Finding the pressure that gives Sc2GeTe2Se2 (R3m) a desired lattice parameter c

Calculations with PBE+D3(BJ) in VASP 6.6.1 are used to determine the pressure at which Sc2GeTe2Se2 (R3m) reaches a lattice parameter c of 44.544 Å, allowing a deviation of 0.090 Å. Calculations are available only at 0, 1, 2 and 3 GPa, so the answer can be given only in terms of these settings.

The first run, at 0 GPa, gives 45.994 Å.

The present value is too high. Given that pressure usually shortens the lattice parameters, the appropriate step is towards 2 GPa, and the run at that setting returned 44.579 Å. Since this agrees with the target of 44.544 Å within the tolerance, no further runs are needed.